The surface energy of films that contain strontium and the closest match to a target

Of 12 films that contain strontium, one is sought whose surface energy comes to 0.739 J/m², within 0.020 J/m². Each candidate is calculated in turn with MACE-MPA-0 in MACE 0.3.16.

From earlier calculations, the candidates have the following values of mean nearest-neighbour distance:

| candidate | crystal structure | film | mean nearest-neighbour distance (Å) |
|---|---|---|---|
| Sr4Sb2O(100) | I4/mmm | 9.9 Å | 2.840 |
| Sr3Al2O6(101) | I4/mmm | 11.0 Å | 2.040 |
| Sr2VO4(001) | I4/mmm | 6.3 Å | 2.138 |
| SrAuSi3(100) | I4mm | 8.8 Å | 2.639 |
| SrHfO3(100) | I4/mcm | 11.6 Å | 2.136 |
| Sr2TiSnO6(100) | I4/m | 8.4 Å | 2.059 |
| SrCaTi2O6(100) | I-42m | 5.4 Å | 1.964 |
| BaSrHfTiO6(100) | I-4 | 5.7 Å | 2.039 |
| SrTiO3(100) | I4/mcm | 11.1 Å | 2.006 |
| Ba2SrSi6(010) | C2/m | 6.0 Å | 2.689 |
| SrZn2P2(11-20) | P-3m1 | 8.1 Å | 2.555 |
| SrCo2As2(101) | I4/mmm | 3.7 Å | 2.490 |

For films that contain strontium, earlier results link a larger mean nearest-neighbour distance to a lower surface energy in most cases. The choice of the next candidate follows this trend. The first candidate is Sr4Sb2O(100), with a surface energy of 0.623 J/m². The value is too low. With a smaller mean nearest-neighbour distance of 2.639 Å, SrAuSi3(100) is next and gives 0.675 J/m². A linear estimate from the last two results points to a mean nearest-neighbour distance of about 2.392 Å. The closest remaining candidate is SrCo2As2(101), at 2.490 Å, which gives 0.985 J/m². A straight line through the two latest results gives about 2.608 Å for the mean nearest-neighbour distance. The nearest candidate left, SrZn2P2(11-20) at 2.555 Å, gives 0.726 J/m². Its result meets the target of 0.739 J/m² within the tolerance, and the search among the crystals ends.